# Search over biaxial strain in its plane for a target band gap of HfTiS6 (single layer)

Using GPAW 26.7.0 with r2SCAN, we change the biaxial strain in its plane for HfTiS6 (single layer) until its band gap lies within 0.01 eV of 0.93 eV. All crystal structures had been relaxed with PBEsol before these calculations. Only -2, -1, 0, +1 and +2 % are available as settings for the runs.

Starting point: 0 %, giving 0.87 eV.

That is too low, and one run does not show which way to go, so a second run follows at +1 %: 0.93 eV. The result is close enough to 0.93 eV, and the search ends here.